This search covers 9 crystals that contain oxygen. The goal is a bulk modulus of 165 GPa, within 5 GPa. Candidates are calculated one at a time with SevenNet-l3i5 in SevenNet 0.13.0. The table below lists the volume per atom of each candidate from earlier calculations.

```
candidate           volume per atom (Å³)
HfTi2Pb3O9 (Pmm2)                   13.9
CdSnO3 (C2/m)                       14.3
La2ScAlO6 (P4/mmm)                  12.3
KLaHf2O6 (P4/mmm)                   14.0
RuGe3O8 (Immm)                      10.1
Bi4AsBrO4 (C2/m)                    20.3
BaSrHfTiO6 (F-43m)                  13.6
Ge2SnO6 (C2)                        15.6
La2YAlO6 (Pm)                       17.2
```

We know something about crystals that contain oxygen from earlier results. When their volume per atom rises, their bulk modulus mostly falls. So a candidate with a larger volume per atom likely has a lower bulk modulus.

The first calculation is for Bi4AsBrO4. It gives 39 GPa. Too low. We move to a smaller volume per atom and choose CdSnO3 (14.3 Å³). The result is 98 GPa. The result is below the target. The next candidate should have a smaller volume per atom. We take La2ScAlO6, whose volume per atom is 12.3 Å³. It gives 176 GPa. Draw a straight line through the last two points. It meets the target at a volume per atom of about 12.6 Å³. We take BaSrHfTiO6, with 13.6 Å³, which gives 162 GPa. The result is close enough to the target. This crystal is the answer.